Screening crystals with the half-Heusler structure for a target static permittivity

One of 10 crystals with the half-Heusler structure is wanted with a static permittivity of 28.98, within 0.80. Candidates are calculated one at a time with r2SCAN, using the unnamed code.

For every candidate, the minimum direct gap is known from previous calculations, as the following table shows.

```
candidate,minimum direct gap (eV)
TaIrGe,2.0
HfPtSn,2.2
TiPtSn,1.7
RbNaSe,2.4
VCoSi,1.4
RbLiSe,2.6
ZrPtSn,1.9
HfRhSb,1.9
CsNaSe,2.4
HfPtSi,2.5
```

Past results for crystals with the half-Heusler structure suggest that a larger minimum direct gap mostly comes with a lower static permittivity. The search leans on that tendency when picking candidates.

1. The search starts with VCoSi, which gives 39.39.
2. That is too high, so the next candidate should have a larger minimum direct gap: ZrPtSn, with 1.9 eV. It gives 19.71.
3. Joining the last two results with a straight line points to a minimum direct gap of about 1.7 eV. Among those still untried, TiPtSn (1.7 eV) is nearest, and its result is 23.97.

The search closes here with nothing found. The results so far, read together with the rule that guided each choice, place the wanted minimum direct gap between 1.4 eV and 1.7 eV. No candidate left to try lies in that range, and the closest any result came was TiPtSn's 23.97.